The task is to find the biaxial strain in the (0001) plane at which InAlN2 (R3m) has a mean nearest-neighbour distance of 1.959 Å, within 0.001 Å. I use PET-OMAD-S in UPET for the calculations. For this exercise, runs are possible at -1.6, -0.8, 0, +0.8 and +1.6 % only.

I start at 0 % and get 1.953 Å. The value so far is too low. Since stretching a crystal usually moves its atoms apart, I know which side to search on, and I try +1.6 % next. It gives 1.964 Å. By a straight line through the two most recent points, the target lies at about +0.87 %. At +0.8 %, the closest setting I can use, I get 1.959 Å. Close enough: the search finishes here, after three runs in total.

I summarize the runs described so far in this table, keeping the order in which they were done.

| strain (%) | mean nearest-neighbour distance (Å) |
|---|---|
| 0 | 1.953 |
| 1.6 | 1.964 |
| 0.8 | 1.959 |